Screening crystals that contain tin by Debye temperature

We searched 13 crystals that contain tin for a Debye temperature of 370.6 K within 10.0 K, running MACE-MPA-0 in MACE on one candidate at a time. Values of mean nearest-neighbour distance for all candidates were already available from earlier calculations:

| candidate | structure | mean nearest-neighbour distance (Å) |
|---|---|---|
| TiSnO3 | cubic perovskite | 2.14 |
| Li2MgSnS4 | Pc | 2.43 |
| CdSnTeSe | R3m | 2.99 |
| Ge5SnN8 | I-4 | 1.88 |
| Sc3Mn3Sn2 | P-6m2 | 2.84 |
| SiGe4Sn | P2_1 | 2.47 |
| ZnTl2SnS4 | C2/m | 2.69 |
| BaSnO3 | R-3 | 2.20 |
| La3Sn2N3O4 | Immm | 2.22 |
| La8Sn5Pb | I-4 | 3.27 |
| Hf3Sn3O2 | P-62m | 2.45 |
| Ca2SnO4 | Pbam | 2.18 |
| Sc2SiSnO7 | Cm | 1.83 |

For crystals that contain tin, a larger mean nearest-neighbour distance had mostly come with a lower Debye temperature in earlier results, so the search followed that trend.

We started with Ca2SnO4, which gave 505.4 K. This was too high, so the next candidate had a larger mean nearest-neighbour distance: ZnTl2SnS4, at 2.69 Å. It gave 168.9 K. A linear estimate from the last two results gave a mean nearest-neighbour distance of about 2.38 Å. The closest remaining candidate was Li2MgSnS4 (2.43 Å), which gave 297.6 K. Following a straight line through the last two points to a mean nearest-neighbour distance of about 2.28 Å, we chose La3Sn2N3O4 (2.22 Å). The result was 401.0 K. The results from four runs and the search rule narrowed the mean nearest-neighbour distance of the wanted crystal to between 2.22 Å and 2.43 Å. No untried candidate fell inside those bounds, so the search ended without a find. The closest value obtained was 401.0 K, for La3Sn2N3O4.